### Tuning the minimum direct gap of Al2GaInO6 (Cm) by biaxial strain in the (010) plane

The task in this entry is to find the biaxial strain in the (010) plane at which the minimum direct gap of Al2GaInO6 (Cm) comes to 2.414 eV, with a tolerance of 0.010 eV. I use rev-vdW-DF2 in CP2K 2026.2. Before these calculations I relaxed the crystal structures with a different method, r2SCAN. Calculations can be done at -0.8, 0, +0.8 and +1.6 % and at no other settings.

The first run, at 0 %, gives 2.459 eV. That is too high, and one run does not show which way to go, so I make a second run at +1.6 %. It gives 2.322 eV. A straight line through the last two runs reaches the target at about +0.53 %. The nearest setting available is +0.8 %, which gives 2.417 eV. The result falls inside the tolerance, and I stop the search at this point.